The question was at which pressure the band gap of ZrGeO4 (Cmmm) reached 1.365 eV, within 0.006 eV. It was answered with PBEsol calculations in CP2K 2026.2. Runs were available for 0, 1.5, 3, 4.5 and 6 GPa, and only for these.

At 3 GPa, the starting point, the result was 1.315 eV. Since the result was too low and a single run gave no direction, a second run followed at 6 GPa. The result was 1.368 eV. This lay close enough to 1.365 eV, and the search was ended after two runs. By interpolating between the runs, the setting for exactly 1.365 eV was estimated at about 5.83 GPa.